### A search among crystals of space group Cm for a given minimum direct gap

The aim is to find, among 12 crystals of space group Cm, one whose minimum direct gap is 1.9 eV within 0.2 eV. Candidates are done one at a time, with TASK in GPAW 26.7.0. The structures were not relaxed with the method used here. They were relaxed with PBEsol first.

The candidates and their known mean atomic mass are as follows:

```
candidate     mean atomic mass (u)
Al3GaP4                      34.32
ScAlGaInO6                   35.25
ZnPbS2                       84.17
Ga4SbAsP2                    67.19
Mg2ZnHgTe4                  103.12
Au2HgSiTe3S                 129.68
Li2HgSiTe3S                  82.18
Ge2Bi2Te3Se2                122.66
Ag2HgSiTe3S                 107.41
AlGa3O6                      33.21
Zn4TeS3                      60.66
Cu2HgSiTe3S                  96.33
```

Earlier results for crystals of space group Cm show that a higher mean atomic mass mostly goes with a smaller minimum direct gap. This guides the choice among the candidates. The search starts with ScAlGaInO6. The result is 4.8 eV. The value is too high. So the next pick is Mg2ZnHgTe4, whose mean atomic mass is higher, at 103.12 u. It gives 1.9 eV. This crystal is the one sought. No further candidates need checking.